Which of the crystals that contain lithium has the wanted shear modulus

The aim is to find, among 8 crystals that contain lithium, one with a shear modulus of 19.64 GPa, within 0.90 GPa. Candidates are calculated one by one with PBE+D4 in CP2K 2026.2.

From earlier calculations, the mean nearest-neighbour distance is known for every candidate:

| candidate | mean nearest-neighbour distance (Å) |
|---|---|
| Li4SeS (R-3m) | 2.4860 |
| BaLiCl3 (cubic perovskite) | 2.6275 |
| Li2Se (antifluorite) | 2.5720 |
| Li2Te (antifluorite) | 2.7834 |
| Li2O (antifluorite) | 1.9898 |
| BaLiH3 (cubic perovskite) | 2.1439 |
| Li2CdSiSe4 (I-4) | 2.4012 |
| Li2S (antifluorite) | 2.4411 |

Earlier results for crystals that contain lithium show that those with a larger mean nearest-neighbour distance mostly have a lower shear modulus. This guides the choice of candidate.

Starting with Li2O gives 71.57 GPa.

The result exceeds the target, so a crystal with a larger mean nearest-neighbour distance follows. Li2Te, with 2.7834 Å, gives 19.55 GPa.

A match. Search finished after two runs.